**Reaching a set in-plane stress in In6SbAs4P (Pm) by changing the biaxial strain in the (001) plane**

Target: an in-plane stress of 2.14 GPa for In6SbAs4P (Pm), with a tolerance of 0.20 GPa. We vary the biaxial strain in the (001) plane and calculate each case with PET-OMAD-S+D3(BJ) in UPET 0.3.1. The settings we can actually compute are -2, -1, +1 and +2 %, and no others.

Run one, at -2 %: -2.30 GPa.

So far the result is too low. The physics helps here: more stretching needs more tensile stress. Following that, we run +1 % and obtain 1.09 GPa.

The linear estimate from the last two runs is about +1.9 %. The nearest setting we can use is +2 %: 2.10 GPa.

This is close enough to 2.14 GPa, within the tolerance. The search ends after three runs.